The search covers 11 crystals that contain oxygen, and ends when a candidate with a band gap of 3.8 eV, within 0.1 eV, is found. Each PW91+U calculation is done in VASP. Before these calculations, the structures had been relaxed using PBEsol.

The candidates are listed below with their mean atomic mass, which is already known.

```
candidate      structure  mean atomic mass (u)
CuRh2O4           spinel                    48
Sr2MnTeO6           I4/m                    45
Sr2MnGaO5F          Pmmm                    40
Li4ZrTiSi2O10       P4mm                    21
KEuHfWO6           F-43m                    65
InFe3O6               R3                    38
KScSn2O6            Amm2                    42
TiTlSeO             Pmm2                    87
Sr2NiTeO6           I4/m                    46
LaFeO3              P3m1                    49
La2CoGeO6         P4/mmm                    51
```

Earlier results for crystals that contain oxygen show that those with a higher mean atomic mass mostly have a smaller band gap, which guides the choice of candidate.

The search starts with Sr2NiTeO6, which gives 2.2 eV. As the result is too low, the search moves to a lower mean atomic mass, choosing InFe3O6 (38 u). This gives 2.4 eV. The result falls short of the target, so a crystal with a lower mean atomic mass is needed. Li4ZrTiSi2O10, with 21 u, gives 3.8 eV. This is the crystal that matches 3.8 eV, so the search finishes here.